**Finding the biaxial strain in the (100) plane that gives K3Cd2Cl7 (I4/mmm) a chosen mean nearest-neighbour distance**

We seek the biaxial strain in the (100) plane at which K3Cd2Cl7 (I4/mmm) has a mean nearest-neighbour distance of 2.7659 Å, to within 0.0020 Å, and we use PBE in SIESTA to find it. The setting must come from the list -2.25, -1.5, -0.75 and 0 %, as these are the only values at which a run is possible.

The first run, at −2.25 %, gives 2.7420 Å.

The value so far is too low. Since stretching a crystal usually moves its atoms apart, the next run moves to −0.75 %, which gives 2.7667 Å.

The result is close enough to the target of 2.7659 Å, so no further run is needed.